We screened 10 crystals that contain zirconium for a longitudinal speed of sound of 8.6 km/s, within 0.1 km/s, by calculating one candidate at a time with PET-MAD-S 1.6 in UPET.

The previously known mean atomic mass of the candidates is tabulated below.

```
candidate,structure,mean atomic mass (u)
Zr2Nb2CN,P4mm,65.7
ZrHf3N4,Cmmm,85.3
Zr3Hf5Si8,Pm,86.9
ZrHfVN3,P3m1,60.4
SrZrAs2,R-3m,82.2
ZrTa5CN5,P3m1,89.8
ZrAlN2,R-3m,36.6
Zr2Hf2C3N,R-3m,73.7
ZrNb3N4,R-3m,53.2
ZrPtGe,half-Heusler,119.6
```

Earlier results for crystals that contain zirconium showed that those with a higher mean atomic mass mostly had a lower longitudinal speed of sound. This trend guided the choice of candidates.

For ZrHfVN3, calculated first, the longitudinal speed of sound came out as 6.7 km/s. To raise the result, we selected ZrAlN2, whose mean atomic mass of 36.6 u was lower, and obtained 8.6 km/s. The search among crystals ended here, as this candidate matched the target within the tolerance.